Among 11 films with (0001) faces, we want the one whose ionisation energy lies within 0.200 eV of 5.120 eV. We calculate the ionisation energy for one candidate at a time with HSE06@PBE, using GPAW. The structures used here were first relaxed with r2SCAN. The tabulated values were then calculated on those fixed structures.

For each candidate we already have the band gap from previous calculations, as listed here:

```
candidate,crystal structure,film,band gap (eV)
ZnSnO3(0001),R-3,18.7 Å,3.527
LuInO3(0001),R-3,9.8 Å,3.684
Na3Sb(0001),P6_3/mmc,14.3 Å,1.081
MgSiO3(0001),R-3,18.3 Å,5.408
C(0001),P6_3/mmc,"12.5 Å, H-capped",3.018
Si3N4(0001),P6_3/m,7.3 Å,3.358
Si3As3N(0001),P6_3/m,7.7 Å,1.124
In2O3(0001),R-3c,4.9 Å,2.600
LaOF(0001),R-3m,13.4 Å,5.923
LuOF(0001),R-3m,18.6 Å,6.192
SiO2(0001),P3_221,10.9 Å,5.771
```

Among films with (0001) faces, a larger band gap has mostly gone with a higher ionisation energy in earlier results, and this guides which candidate to try next.

The calculation for MgSiO3(0001), our first candidate, returns 6.288 eV.

Too high. We move to a crystal with a smaller band gap, namely LuInO3(0001) (3.684 eV), which gives 5.119 eV.

That meets the requirement, and this crystal is the one the search was after. The search took two runs.